**How the share of Hf replaced by Zr is chosen to give HfSnSe2S2 (single layer) a wanted lattice parameter b**

The task is to find the share of Hf replaced by Zr at which HfSnSe2S2 (single layer) has a lattice parameter b of 6.507 Å, within 0.003 Å. For this, calculations are made with PET-MAD-S 1.6 in UPET. Calculations can be run only at the following settings: 0, 25, 50, 75 and 100 %.

A value of 6.498 Å is found in the first run, which is made at 50 %. This value is too low. From a single run it cannot be told in which direction to go, so a second run is made at 75 %. It gives 6.514 Å. The search ends here without success. Between 50 % and 75 % there is no further setting, and the target of 6.507 Å is passed somewhere between their results, yet both lie outside the tolerance. 75 % gives the nearest value, 6.514 Å. Interpolating linearly, about 64 % would be needed.